## Picking one of the crystals of three elements by its density

This section searches 10 crystals of three elements for one with a density of 4.166 g/cm³. A deviation of 0.100 g/cm³ is allowed. Each candidate is calculated separately with PBE in VASP.

The mean atomic mass is already known for every candidate. It is listed in the table below.

```
candidate,structure,mean atomic mass (u)
Li6CS,P-6m2,11
LiTaS3,R3c,57
Sc3AlN4,P4/mmm,27
CrW3O12,Pmmm,50
LaCo2As2,I4/mmm,81
Mo2SiGe3,Pm,73
Ti2CN,Imm2,30
Ta2W3N5,P-6m2,98
ReW3O12,Im-3m,58
TaNiSi4,F222,59
```

We use a trend to guide the search. For crystals of three elements, earlier results link a higher mean atomic mass to a higher density in most cases.

I started with Ti2CN. The calculation gives 4.897 g/cm³. The value lies above the target. A crystal with a lower mean atomic mass is therefore next. This is Sc3AlN4, at 27 u. The result is 4.151 g/cm³. The result lies within the tolerance. This crystal is the answer, found after two runs.